The aim here is a mean nearest-neighbour distance of 1.9830 Å for NbSiC2 (P3m1), to within 0.0020 Å, by adjusting the strain along [0001] under uniaxial stress. Each trial is a calculation with r2SCAN in VASP 6.6.1. Only the following settings can be computed: -2.4, -1.2, 0, +1.2 and +2.4 %.

The search opens at 0 %, with a result of 1.9629 Å.

The value so far is too low. Since stretching a crystal usually moves its atoms apart, the next setting to try is +2.4 %, on the side this points to. It gives 1.9829 Å. The target of 1.9830 Å has now been reached closely enough, and the search finishes after two runs.